# Search over pressure for a specified band gap of GaN (wurtzite)

For GaN (wurtzite), the pressure is sought at which the band gap equals 3.54 eV to within 0.02 eV. The band gap is calculated with HSE06@PBE using GPAW. All calculations start from geometries relaxed with PBEsol. Calculations could be carried out only at the following settings: 0, 3, 6, 9 and 12 GPa.

At 12 GPa, the result was 3.66 eV. Because the first run was made at the extreme setting and its result was too high, the search can proceed in one direction only. The run at 6 GPa followed and gave 3.44 eV.

According to a linear estimate based on the last two runs, the target lies at about 8.7 GPa. The nearest possible setting is 9 GPa, and it gave 3.55 eV. This result falls within the accepted tolerance around the target of 3.54 eV. No further setting was tested.